# Finding the strain along [001] under uniaxial stress that gives InCo2Sb (P2_1) a target uniaxial stress

The task is to find the strain along [001] under uniaxial stress at which InCo2Sb (P2_1) has a uniaxial stress of 0.869 GPa, to within 0.200 GPa. The calculations use r2SCAN in VASP 6.6.1. Only -1.5, -0.75, +0.75 and +1.5 % can be chosen as settings for a run.

The starting run at -1.5 % comes out at -1.883 GPa.

So far the result is too low. We know that more stretching needs more tensile stress, and this tells us which side to move to. The next setting is -0.75 %, and it gives -0.869 GPa.

The linear estimate from the two latest results is about +0.54 %. The closest setting to that is +0.75 %, which gives 0.874 GPa.

This is close enough to 0.869 GPa, so the search is complete after three runs.

For reference, all of these runs are collected here in the order they were carried out.

| strain (%) | uniaxial stress (GPa) |
|---|---|
| -1.5 | -1.883 |
| -0.75 | -0.869 |
| 0.75 | 0.874 |